### Strain along [100] under uniaxial stress and the volume per atom of Zn2Al3InO8 (Cm)

Using VASP with PBE, runs for Zn2Al3InO8 (Cm) at different values of strain along [100] under uniaxial stress are made until the volume per atom comes within 0.01 Å³ of 10.90 Å³. Of all possible settings, only -1, 0, +1 and +2 % can be used in a run.

Run 1, at 0 %, comes out at 10.80 Å³.
Current result is too low, and stretching a crystal usually gives it more volume. That points to +2 %, which comes out at 10.91 Å³.
Close enough to 10.90 Å³. Done after two runs.